**Dependence of the mean nearest-neighbour distance of GaInAg2Te4 (Ama2) on biaxial strain in the (001) plane**

This section locates, by PBE calculations in VASP, the biaxial strain in the (001) plane for which the mean nearest-neighbour distance of GaInAg2Te4 (Ama2) equals 2.7365 Å within 0.0009 Å. Calculations are available only at -2, -1, 0, +1 and +2 %.

We begin at 0 %, which gives 2.7279 Å. The value so far is too low. Since stretching a crystal usually moves its atoms apart, the next run used +1 %, which gave 2.7323 Å. Drawing a straight line through the last two results gives about +2.0 % for the target. At +2 %, the nearest setting available, the result is 2.7366 Å. The target of 2.7365 Å is thus met within the tolerance, and the search stops here.